## Finding the share of As replaced by Sb that gives AlAs (NiAs type) its target Debye temperature

At which share of As replaced by Sb does the Debye temperature of AlAs (NiAs type) hit 216.8 K, within 5.0 K? We find out by running MACE-MPA-0 calculations in MACE. For this study, runs are limited to 0, 33.3, 66.7, 83.3 and 100 %, with nothing in between.

We start at 33.3 % and get 299.4 K. Too high so far. One run is not enough to know which way to go, so a second one at 83.3 % follows, giving 220.2 K. That result is within the tolerance, which wraps up the search after two runs.